Setting the transverse strain of CaF2 (fluorite) by strain along [110] under uniaxial stress

Which strain along [110] under uniaxial stress gives CaF2 (fluorite) a transverse strain of −0.60 %? A deviation of up to 0.06 % is accepted. The transverse strain is calculated with r2SCAN in the unnamed plane-wave code. Only -2, -1, +1 and +2 % are open to calculation.

Start at −2 %. This gives 0.64 %. So far the result is too high. We know that a crystal that is stretched in one direction usually shrinks across it. That points to +1 %, which gives −0.30 %.

By a linear estimate, the target lies at about +2.0 %. The closest available setting is +2 %, and it gives −0.59 %. The target is −0.60 %, and this result lies within the tolerance. We stop here.